**Finding the biaxial strain in its plane at which Ge2BiSb3Te8 (single layer) reaches a target minimum direct gap**

Target: a minimum direct gap of 0.741 eV (tolerance 0.010 eV) for Ge2BiSb3Te8 (single layer), to be reached by adjusting the biaxial strain in its plane. Method GLLB-SC, code GPAW. Before these calculations, all structures were relaxed with r2SCAN. The choice of setting is restricted to 0, +0.75, +1.5 and +2.25 %.

The search begins at 0 %, which gives 0.825 eV. Too high at the extreme setting, so the next run moves inward. At +1.5 % the result is 0.702 eV. A straight line through the last two runs reaches the target at about +1.02 %. The nearest available setting is +0.75 %, which gives 0.764 eV. Between the neighbouring settings +0.75 % and +1.5 % the result passes through 0.741 eV, yet neither is within tolerance. The nearer of the two is +0.75 %, giving 0.764 eV. The linear estimate for the target is about +1.03 %.